This section determines the pressure for which the transverse speed of sound of BN (wurtzite) is 10.571 km/s within 0.007 km/s. All runs use PBEsol in VASP. Runs are available at 0, 4, 8 and 16 GPa and at no intermediate or further settings.

The first calculation is done at 0 GPa and gives 10.548 km/s.

The first run used a setting at one end of the available range, and the result was too low. Only settings on one side are therefore left, and 4 GPa was run next. It gave 10.585 km/s.

The results for the neighbouring settings 0 GPa and 4 GPa enclose 10.571 km/s, but both miss it by more than the tolerance. The search therefore finds no suitable setting. The closest value is 10.585 km/s for 4 GPa, and a straight line between the two results gives about 2.5 GPa.